It is asked which of 12 films with (10-11) faces has an ionisation energy of 6.2 eV, within 0.2 eV. The ionisation energy is calculated with PBEsol in the unnamed code for one candidate at a time.

Values of the mean nearest-neighbour distance are available from earlier calculations for all candidates and are summarised in the following table.

| candidate | crystal structure | film | mean nearest-neighbour distance (Å) |
|---|---|---|---|
| MgZn2N2(10-11) | P-3m1 | 10.2 Å | 2.05 |
| GeO2(10-11) | P3_121 | 6.9 Å | 1.72 |
| BaCd2As2(10-11) | P-3m1 | 10.4 Å | 2.77 |
| CdTiO3(10-11) | R-3 | 8.7 Å | 1.90 |
| TeS2(10-11) | – | 10 Å, S at the surface | 2.22 |
| GaInO3(10-11) | R-3 | 8.6 Å | 1.92 |
| ZnGeO3(10-11) | R-3 | 16.5 Å | 1.86 |
| CaMg2Sb2(10-11) | P-3m1 | 17.7 Å | 2.87 |
| Sc2O3(10-11) | P-3m1 | 10.3 Å | 1.97 |
| TiO2(10-11) | P6_222 | 7.8 Å | 1.80 |
| Sc6TeO12(10-11) | R-3 | 11.8 Å | 1.96 |
| Ag6TeO6(10-11) | R-3 | 10.0 Å | 2.06 |

The selection makes use of the observation, from earlier results for films with (10-11) faces, that a larger mean nearest-neighbour distance is mostly accompanied by a lower ionisation energy.

1. For the first candidate, TeS2(10-11), the calculation gives 5.4 eV.
2. Since the value falls short of the target, a candidate with a smaller mean nearest-neighbour distance is chosen, namely MgZn2N2(10-11) (2.05 Å). The calculation yields 3.8 eV.
3. The result for MgZn2N2(10-11) moved away from the target, contrary to the rule of thumb, so the mean nearest-neighbour distance evidently does not account for everything. The search is continued. To raise the result, a crystal with a smaller mean nearest-neighbour distance is required, and GeO2(10-11), with 1.72 Å, is selected. It gives 7.7 eV.
4. A linear estimate from the last two results puts the target at a mean nearest-neighbour distance of about 1.85 Å. The closest remaining candidate is ZnGeO3(10-11) (1.86 Å), for which 7.1 eV is obtained.
5. The value is too high. The next candidate is therefore Sc2O3(10-11), whose mean nearest-neighbour distance is larger, at 1.97 Å, and for which 2.7 eV is obtained.
6. From a straight line through the two most recent results, a mean nearest-neighbour distance of about 1.88 Å is expected to meet the target. The next candidate is CdTiO3(10-11), whose mean nearest-neighbour distance of 1.90 Å comes closest, and the result is 6.2 eV.

The result lies within the tolerance of the target, so this is the crystal that was looked for, and the search is concluded after six runs.